Problem: at which biaxial strain in the (100) plane does the density of TiNbV2O8 (Cmmm) reach 4.97 g/cm³, within 0.01 g/cm³? I answer this with r2SCAN calculations in the unnamed plane-wave code. Only the following settings can be computed: -1.2, 0, +1.2 and +2.4 %.

A first run at 0 % yields 4.87 g/cm³. The result is too low. I know that stretching a crystal usually lowers its density, so the next setting is -1.2 %. It gives 4.97 g/cm³. This satisfies the tolerance, so no further run is needed.